The task is to determine the biaxial strain in the (0001) plane that brings the mean nearest-neighbour distance of LuRuB (P-62m) to 2.434 Å ± 0.002 Å, by calculations with PBEsol in VASP. No setting other than -2, -1, 0, +1 and +2 % is available for a run.

A first calculation at 0 % yields 2.454 Å. It is established that stretching a crystal usually moves its atoms apart. With the value so far too high, the search continues at -1 %. The result is 2.445 Å. A straight line through the last two runs reaches the target at about -2.2 %. The nearest available setting is -2 %, which gives 2.434 Å. This meets the tolerance. The search is complete.